In this example we search 10 films that contain hafnium for an electron affinity of 1.620 eV, allowing 0.100 eV, and we calculate the electron affinity of one candidate at a time with HSE06@PBE in GPAW. The crystal structures used here had been relaxed beforehand with PBEsol.

The following table summarises the band gap for all candidates, as obtained in earlier calculations.

```json
[
  {"candidate": "Li2HfF6(10-10)", "crystal structure": "P-31m", "film": "8.6 Å", "band gap (eV)": 9.7},
  {"candidate": "HfSnO4(100)", "crystal structure": "Cmmm", "film": "13.6 Å", "band gap (eV)": 3.2},
  {"candidate": "Hf5Se2O8(100)", "crystal structure": "–", "film": "12 Å, Se at the surface", "band gap (eV)": 1.3},
  {"candidate": "RbHfAgTe3(010)", "crystal structure": "P2_1/m", "film": "8.3 Å", "band gap (eV)": 1.9},
  {"candidate": "Sr2ZrHfO6(100)", "crystal structure": "I4/m", "film": "8.6 Å", "band gap (eV)": 5.3},
  {"candidate": "HfO2(010)", "crystal structure": "P2_12_12", "film": "10.3 Å", "band gap (eV)": 3.9},
  {"candidate": "Li2HfO3(010)", "crystal structure": "C2/c", "film": "4.5 Å", "band gap (eV)": 3.6},
  {"candidate": "Cs2HfCl6(110)", "crystal structure": "Fm-3m", "film": "10.9 Å", "band gap (eV)": 5.7},
  {"candidate": "CaHfO2F2(11-20)", "crystal structure": "R3m", "film": "5.5 Å", "band gap (eV)": 6.2},
  {"candidate": "Hf3Sn3S4O8(010)", "crystal structure": "–", "film": "7 Å, S at the surface", "band gap (eV)": 2.2}
]
```

Within films that contain hafnium, earlier results show that a smaller electron affinity is mostly found together with a larger band gap, and we let this guide the choice.

1. Beginning with RbHfAgTe3(010), we find an electron affinity of 3.101 eV.
2. This is too high, so a crystal with a larger band gap is chosen next: HfO2(010), with a band gap of 3.9 eV. It gives 1.560 eV.

That falls within the tolerance, so the search ends here with this crystal after two runs.